The question is which biaxial strain in the (111) plane brings the band gap of InP (zinc blende) to 0.933 eV, within 0.020 eV. It is answered with G0W0@PBE in ABINIT 10.8.3. Before these calculations, all structures had been relaxed with PBEsol. The data set covers -1, 0, +1 and +2 % and no other settings.

At 0 %, the first run gives 1.288 eV.

The result is above the target. A second run at +2 % shows the direction. It gives 0.943 eV.

This is close enough to 0.933 eV. The search is complete.